**Which of the crystals that contain aluminium has the wanted mean nearest-neighbour distance**

This entry searches 10 crystals that contain aluminium for one with a mean nearest-neighbour distance of 2.7470 Å, allowing 0.0300 Å. I calculate candidates in turn with MACE-MPA-0, using MACE. For all candidates the mean atomic mass is known in advance:

| candidate | structure | mean atomic mass (u) |
|---|---|---|
| AlGa2As2N | Pm | 55 |
| Al8CoNi3 | C2/m | 38 |
| TaAlAgRu | F-43m | 104 |
| Al2GaN3 | I4/mmm | 28 |
| GdAlO3 | cubic perovskite | 46 |
| AlCuIr | P3m1 | 94 |
| Al3Ga2Sb5 | I-4m2 | 83 |
| YAl3PN3 | Cm | 30 |
| ScAl2GaO6 | Pmma | 26 |
| AlIn3Sb2As2 | Pmm2 | 96 |

Earlier results for crystals that contain aluminium show that those with a higher mean atomic mass mostly have a larger mean nearest-neighbour distance. This guides the choice of the next candidate.

The calculation for Al2GaN3, the first candidate, gives 2.0386 Å. Since the value is too low, a higher mean atomic mass is needed. AlCuIr has 94 u and gives 2.5317 Å. That is too low, so the next candidate should have a higher mean atomic mass: TaAlAgRu, with 104 u. It gives 2.7386 Å. So this is the crystal that fits the target of 2.7470 Å. The search ends after three runs.